Which biaxial strain in the (11-20) plane gives LaFeNi4 (P-6m2) a mean nearest-neighbour distance of 2.472 Å, within 0.002 Å? Runs with PBEsol in VASP settle it. Calculations can be done at -1.2, 0, +1.2 and +2.4 % and at no other setting.

First run: 0 %, result 2.497 Å. The value so far is too high. Since stretching a crystal usually moves its atoms apart, the next setting is −1.2 %. It gives 2.471 Å. This is within the tolerance of the target, so the search ends. Interpolation puts the exact value of 2.472 Å at about −1.15 %.